The task is to find a strain along [001] under uniaxial stress for ZnSe (zinc blende). At that strain along [001] under uniaxial stress, the uniaxial stress should be 1.5 GPa, within 0.1 GPa. Calculations with SOGGA in VASP 6.6.1 answer this. The settings at which a calculation may be performed are restricted to -3, -1.5, +1.5 and +3 %.

The first run is at −3 %. It gives −1.3 GPa.
So far the result was too low. It is known that more stretching needs more tensile stress. That pointed to −1.5 % as the next setting. The run gave −0.7 GPa.
A linear estimate puts the target near +4.0 %. The nearest setting available is +3 %. There the result is 1.5 GPa.
The value is close enough to the target. No further runs are needed.